Which biaxial strain in the (100) plane gives the target mean nearest-neighbour distance in GaIn4As3P2 (Imm2)

Runs in MACE with MACE-MPA-0 are used to find the biaxial strain in the (100) plane at which the mean nearest-neighbour distance of GaIn4As3P2 (Imm2) comes to 2.6038 Å, to within 0.0010 Å. The available settings are 0, +1, +2 and +3 %, and no others.

A first run is made at 0 %. It gives 2.5872 Å. The value so far is too low. Since stretching a crystal usually moves its atoms apart, the next setting is +2 %, on the side this points to. It gives 2.6032 Å. This is close enough, and the search ends.